The goal is an ionisation energy of 3.087 eV, within 0.200 eV, among 13 films with (001) faces. The candidates are calculated one by one with r2SCAN in VASP 6.6.1. The table below collects the mean nearest-neighbour distance for every candidate, taken from earlier calculations.

| candidate | crystal structure | film | mean nearest-neighbour distance (Å) |
|---|---|---|---|
| SnO2(001) | Pbcn | 7.9 Å | 2.02 |
| ZnS(001) | P4_2/mnm | 3.8 Å | 2.20 |
| HfSnO4(001) | P2_1/c | 8.0 Å | 2.00 |
| KHgS(001) | C2/m | 7.1 Å | 2.83 |
| MgTiO3(001) | C2/m | 12.7 Å | 1.90 |
| MgGeO3(001) | Pnma | 5.0 Å | 1.86 |
| GeO2(001) | P4_12_12 | 9.0 Å | 1.72 |
| CaMoO4(001) | I4_1/a | 11.3 Å | 1.88 |
| Ba2PdO3(001) | Immm | 13.2 Å | 2.26 |
| ScTaO4(001) | P2_1 | 5.1 Å | 1.97 |
| Pb3TeSe2(001) | Immm | 13.2 Å | 2.94 |
| OsS2(001) | Pa-3 | 8.4 Å | 2.24 |
| LaAs(001) | rock salt | 12.4 Å | 3.03 |

To pick candidates, we rely on what earlier results for films with (001) faces show: those with a larger mean nearest-neighbour distance mostly have a lower ionisation energy. For MgTiO3(001), the first candidate, the calculation yields 6.839 eV. Because the result is too high, we choose KHgS(001) next, whose mean nearest-neighbour distance of 2.83 Å is larger. Its value is 3.225 eV. This is the crystal we were looking for, so the search ends here, after two runs.